Among 14 crystals of space group Fd-3m, I looked for one with a maximum zone-centre phonon frequency without LO shift of 179.2 cm⁻¹ within 30.0 cm⁻¹, calculating the maximum zone-centre phonon frequency without LO shift with PBEsol in the unnamed plane-wave code for one candidate at a time.

I list below the mean atomic mass of each candidate, which is known in advance.

\begin{tabular}{lr}
\hline
candidate & mean atomic mass (u) \\
\hline
Ge3N4 & 39 \\
La2Mn2O7 & 45 \\
HfTe2 & 145 \\
Hf2Sb2O7 & 65 \\
Sn2As2O7 & 45 \\
Sn3N4 & 59 \\
Al3Te4 & 84 \\
Si2Sb2O7 & 37 \\
HfS2 & 81 \\
Ga3Te4 & 103 \\
MgAl & 26 \\
Zr3N4 & 47 \\
Si3N4 & 20 \\
TiO2 & 27 \\
\hline
\end{tabular}

I chose candidates using a trend seen in earlier results for crystals of space group Fd-3m: those with a higher mean atomic mass mostly have a lower maximum zone-centre phonon frequency without LO shift. My first calculation was for TiO2, giving 991.2 cm⁻¹. The result lies above the target, which calls for a higher mean atomic mass. I took HfTe2, at 145 u, and its calculation gave 170.4 cm⁻¹. With this result inside the tolerance, I identified this crystal as the one sought.